## On the shear strain between [0001] and [11-20] required for a given band gap of ZnSiN2 (R-3m)

At what shear strain between [0001] and [11-20] does the band gap of ZnSiN2 (R-3m) reach 1.870 eV, to within 0.030 eV? This question is addressed here by calculations with PBEsol in Quantum ESPRESSO. The set of settings at which calculations were possible is limited to 0, +1.8, +3.6 and +5.4 %.

Calculated at 0 %, the value is 2.251 eV.

A value that is too high at an extreme setting leaves only one direction open. Accordingly, +1.8 % was examined next, and it gave 2.050 eV.

The last two results, joined by a straight line, indicate a setting of about +3.4 %. The next run uses the closest available value, +3.6 %, and gives 1.873 eV.

The result is therefore within the tolerance, and the search concludes.